Using VASP 6.6.1 at the LDA level, I search for the biaxial strain in the (0001) plane that brings the mean nearest-neighbour distance of NbW2C2N (P3m1) to 2.1842 Å, with a tolerance of 0.0020 Å. Only the settings 0, +1, +2 and +3 % could be computed, so the answer has to be chosen from among them.

The initial run at 0 % gives a value of 2.1734 Å. At this point my result was too low. It is known that stretching a crystal usually moves its atoms apart, so the next setting I chose was +2 %, and it yielded 2.1932 Å. A straight line through the last two runs reaches the target at about +1.1 %. The nearest available setting is +1 %, which gives 2.1831 Å. This matches the target of 2.1842 Å within the tolerance, so I stopped the search after three runs.

The following table collects these runs in the order I made them.

| strain (%) | mean nearest-neighbour distance (Å) |
|---|---|
| 0 | 2.1734 |
| 2 | 2.1932 |
| 1 | 2.1831 |